The share of Ge replaced by Si at which the lattice parameter c of Ge3Sn3N8 (Imm2) reaches 8.399 Å, within 0.010 Å, is determined from calculations with PBEsol in VASP 6.6.1. Only the settings 0, 33.3, 66.7 and 100 % could be sampled in the runs.

The first calculation, at 66.7 %, gives 8.486 Å. This value is too high. Since a single run does not show in which direction the setting must be changed, a second calculation is performed at 33.3 %, which gives 8.568 Å.

Since the previous step was in the wrong direction, a run on the other side is made at 100 %, yielding 8.405 Å. This result meets the target within the tolerance. The search was accordingly concluded, three runs having been made in all.